How the biaxial strain in the (001) plane must be set to reach the wanted volume per atom in In5AgS8 (F-43m)

Task: determine the biaxial strain in the (001) plane for which the volume per atom of In5AgS8 (F-43m) equals 22.40 Å³ to within 0.02 Å³, using PBEsol calculations in Quantum ESPRESSO 7.5. The runs are restricted to -1, 0, +1 and +2 %, and no other settings are available.

A first calculation at 0 % yields 22.53 Å³. The value so far is too high. Since stretching a crystal usually gives it more volume, the next setting to try is -1 %, which gives 22.41 Å³. This is within the tolerance of the target, so the search ends here.